This experiment searches 12 crystals of four elements for a density of 6.6 g/cm³, allowing 0.1 g/cm³ either way. Each candidate is calculated separately with rev-vdW-DF2, using VASP. The table gives the known mean atomic mass of all candidates.

```
candidate,structure,mean atomic mass (u)
VWMo2S8,Pmm2,57
Al2Ge2Se2S3,P3m1,50
SiGeP2Br2,C2,54
ZrTiSi2Ge2,F222,57
CdGe2SnTe5,P3m1,113
Mo2GeSnTe6,R3,115
PbBiSbSe4,R3m,122
Al2CdSnO6,P-3m1,38
W3SnSeS7,P3m1,81
W3MoSeS7,P3m1,79
ScGe2SbO5,P3m1,44
Zr2Sn3Se5S5,P3m1,73
```

Among crystals of four elements, a higher mean atomic mass has mostly gone together with a higher density in earlier results. The search uses this as a guide.

PbBiSbSe4 is calculated first, and its density is 7.1 g/cm³. The result lies above the target, which points to a lower mean atomic mass. The next candidate is CdGe2SnTe5, with 113 u, and it gives 6.5 g/cm³. This crystal is the one that was looked for, so the search ends here.